The question here is at which biaxial strain in the (11-20) plane the in-plane stress of Mg2SeS (R-3m) reaches 2.788 GPa, within 0.300 GPa, and calculations with PBEsol in the unnamed code are used to answer it. At our disposal are runs at the settings -2.4, -1.2, +1.2 and +2.4 % and at no others, and it is within this set that the answer has to be found.

The first run, at +2.4 %, gives 3.367 GPa. It is known that more stretching needs more tensile stress. With the current value too high, this fixes the side on which the search must continue, and the run with −1.2 % returned −1.898 GPa.

Because the target lies between what −1.2 % and +2.4 % give, a run at the intermediate setting +1.2 % follows, with the result 1.752 GPa. Between +1.2 % and +2.4 % there is no further setting to try, and neither of them brings the result within the tolerance of the target. The closest approach is that of +2.4 %, which gives 3.367 GPa. If the result varied linearly between the two, it would reach 2.788 GPa at about +2.0 %.